## Matching a target formation energy within crystals that contain hafnium

Task: among 10 crystals that contain hafnium, find one with a formation energy of −0.7357 eV/atom, within 0.1000 eV/atom. Method: PBE. Program: Quantum ESPRESSO. One candidate per run. Table: mean nearest-neighbour distance for each candidate, from earlier calculations.

| candidate | structure | mean nearest-neighbour distance (Å) |
|---|---|---|
| HfTiPb2O6 | R3m | 2.072 |
| Hf3TiO8 | I-42m | 1.983 |
| Sr2HfTiO6 | P4/mmm | 2.149 |
| HfW3Mo2N6 | C2/m | 2.183 |
| HfTa2NbGa2Co6 | P3m1 | 2.513 |
| Hf2MoN3 | P-3m1 | 2.222 |
| ZrHfRe2Si2 | Amm2 | 2.592 |
| Sr2ZrHfO6 | P4/mcc | 2.201 |
| HfNiSi | half-Heusler | 2.509 |
| Zr3HfV2Re6 | P3m1 | 2.762 |

Earlier results for crystals that contain hafnium show a trend. Those with a larger mean nearest-neighbour distance mostly have a higher formation energy. This guides the choice of candidates.

1. The first candidate, Hf2MoN3, gives −1.1915 eV/atom.
2. This is too low. The next choice is HfNiSi, whose mean nearest-neighbour distance is larger, at 2.509 Å. It gives −0.7824 eV/atom.

The result is within the tolerance. This crystal is the answer. The search took two runs.